For TiO2 (I4_1/amd), the in-plane stress should reach −7.054 GPa, within 0.700 GPa. The task is to find the biaxial strain in the (001) plane at which this happens. Each run is a CHGNet 0.3.0+D3(BJ) calculation in the chgnet package. Results can be computed for -3, -1.5, +1.5 and +3 %, but not for any other setting.

The first calculation is at +1.5 %. The result is 3.704 GPa. So far the result is too high. Since more stretching needs more tensile stress, the next setting should be −1.5 %. The run with −1.5 % gives −3.493 GPa. A straight line through the last two runs reaches the target at about −3.0 %. The nearest available setting is −3 %. It gives −6.878 GPa. This result is within the tolerance of the target. The search ends here.